# Finding the pressure that gives LiH (rock salt) a chosen band gap

We want the pressure that brings the band gap of LiH (rock salt) to 3.17 eV. A deviation of up to 0.02 eV is accepted. The runs use PBE, in CP2K. Runs are only possible at 0, 5, 10 and 20 GPa.

Run one, at 20 GPa, returns 2.84 eV. The first setting was the outermost one available. Its value was too low. So the remaining choices all lie on one side. We try 10 GPa next and obtain 2.99 eV. A straight line through the last two runs reaches the target at about -2.0 GPa. The nearest setting available is 0 GPa. It gives 3.16 eV. The target is met, so the search finishes.